The aim here is an in-plane stress of 0.50 GPa for BiSb3Te6 (Cm), accurate to 0.09 GPa, and the setting to vary is the biaxial strain in the (001) plane. All runs use PBE+D3(BJ) in VASP 6.6.1. The calculations are limited to a fixed set of settings, namely -2, -1, +1 and +2 %, and no values in between are available.

At +2 %, the starting point, the result is 0.83 GPa.

The value so far is too high. Since more stretching needs more tensile stress, the next setting should lie on the side this indicates, and so we take +1 %, which gives 0.44 GPa.

This is within the tolerance, and the search is complete after two runs.

Between the runs, by interpolation, precisely 0.50 GPa corresponds to about +1.15 %.